We seek, among 10 sheets that contain bromine, a crystal whose electron affinity is 4.9 eV to within 0.1 eV. Each candidate is calculated in turn using HSE06 in VASP. The geometries used here come from an earlier relaxation with PBEsol. Values of band gap for the candidates, known from earlier calculations, are given in the table.

\begin{tabular}{lr}
\hline
candidate & band gap (eV) \\
\hline
CrSBr & 2.013 \\
LiBr & 6.537 \\
CrGaBr6 & 3.372 \\
YBrO & 6.092 \\
SnBr2 & 2.964 \\
Na2ReIBr5 & 2.739 \\
Na2ReI3Br3 & 2.545 \\
AgSbBr4 & 2.424 \\
BiBrO & 3.395 \\
Ge2IBr3 & 2.852 \\
\hline
\end{tabular}

The choice is guided by a trend seen in earlier results for sheets that contain bromine: a larger band gap mostly comes with a smaller electron affinity.

A first calculation, for YBrO, yields an electron affinity of 2.0 eV. The result falls short of the target. We therefore choose CrSBr, whose band gap is smaller (2.013 eV), and obtain 4.9 eV. Since this agrees with the target 4.9 eV, the crystal sought has been found.